We look among 12 crystals that contain zinc for one with an elastic constant C11 of 136 GPa, within 3 GPa. Each candidate is calculated separately with PBEsol in the unnamed plane-wave code. Previous calculations have already given the mean nearest-neighbour distance of all candidates, summarised below.

```
candidate	mean nearest-neighbour distance (Å)
ZnAu2GeTe4 (I-4)	2.65
Zn3CdSe2S2 (R3m)	2.38
Zn5Te2Se2S (R3m)	2.45
MgZn5Se2S4 (P3m1)	2.34
CaZnO2 (P3m1)	2.04
Zn2AlCuS4 (I-42m)	2.28
MgZn3C4N8 (R-3m)	1.47
ZnGa2SiAs4 (I-42m)	2.40
Zn2CdTe3 (P6_3mc)	2.66
Mg2Zn2TeS3 (P3m1)	2.42
ZnSiN2 (R3m)	1.78
ZnCdSe2 (P3m1)	2.49
```

Earlier results for crystals that contain zinc show that those with a larger mean nearest-neighbour distance mostly have a lower elastic constant C11. We use this to decide which candidate to try next.

Our first candidate, MgZn3C4N8, gives 153 GPa. The value exceeds the target. Next is ZnSiN2, with a larger mean nearest-neighbour distance, namely 1.78 Å. The calculation gives 336 GPa. Here the trend breaks down: ZnSiN2 ends up further from the target. We keep in mind that the mean nearest-neighbour distance is only a rough guide and continue. As the result is too high, Zn2CdTe3 is calculated next, its mean nearest-neighbour distance of 2.66 Å being larger. It yields 72 GPa. A linear estimate from the last two points suggests a mean nearest-neighbour distance near 2.45 Å. The closest remaining candidate is Zn5Te2Se2S, at 2.45 Å, which gives 101 GPa. Drawing a straight line through the last two results, we expect the target at a mean nearest-neighbour distance of roughly 2.20 Å. We take Zn2AlCuS4 (2.28 Å) and obtain 113 GPa. Fitting a straight line to the last two results points to a mean nearest-neighbour distance of about 1.95 Å. The nearest candidate left is CaZnO2 with 2.04 Å, and we find 136 GPa. That makes it the crystal we set out to find.